Search over strain along [001] under uniaxial stress for a wanted minimum direct gap of GeSn2N4 (P2_1/m)

For GeSn2N4 (P2_1/m), the strain along [001] under uniaxial stress was sought at which the minimum direct gap equals 0.576 eV, within 0.007 eV. The answer was obtained from PBEsol calculations in VASP. No runs can be made at settings other than -1.5, 0, +1.5 and +3 %.

First, a run at 0 % was made, giving 0.542 eV.
Too low a value was obtained, and one run does not show which way to go. A second run at +1.5 % gave 0.493 eV.
A straight line through the last two runs reaches the target at about -1.0 %. The nearest available setting, -1.5 %, was run next and gave 0.578 eV.
This lies within the tolerance, and the search was stopped after three runs.